Our aim is to tune the biaxial strain in the (0001) plane until the density of Li3In2 (R-3m) equals 4.562 g/cm³ within 0.008 g/cm³, with every step computed using PBEsol in VASP 6.6.1. A run is possible at each of -1, -0.5, 0, +0.5 and +1 %, and these are the only settings we can use.

At 0 %, the initial run gives a value of 4.523 g/cm³.

The result up to this point is too low. It is known that stretching a crystal usually lowers its density, so the setting has to be shifted accordingly, and with -0.5 % the calculation gives 4.565 g/cm³. This meets the target of 4.562 g/cm³ within the tolerance, and so the search is finished.